The question addressed here is what biaxial strain in the (001) plane gives Si2Ge2SnC (I-4m2) a density of 4.92 g/cm³, within 0.01 g/cm³. It is answered by a sequence of PBEsol calculations in the unnamed code. Calculations are available only at the following settings: -1.6, -0.8, 0, +0.8 and +1.6 %.

The search begins at 0 %, where the result is 4.89 g/cm³. So far the result is too low. It is known that stretching a crystal usually lowers its density. The search therefore moves to -0.8 %, which yields 4.92 g/cm³. This value meets the target of 4.92 g/cm³ within the tolerance, which concludes the search.